Calculations with PBE, performed in SIESTA, are used to find the biaxial strain in the (001) plane at which ZrIr3 (Cu3Au type) has a volume per atom of 15.88 Å³, allowing a deviation of 0.01 Å³. Calculations are available only at the settings -0.5, 0, +0.5 and +1 %.

Starting at 0 %, the calculation produces 15.73 Å³.

The value so far is too low. Since stretching a crystal usually gives it more volume, the next run used +1 %, which gave 15.88 Å³.

This is close enough to the target of 15.88 Å³, and the search stops.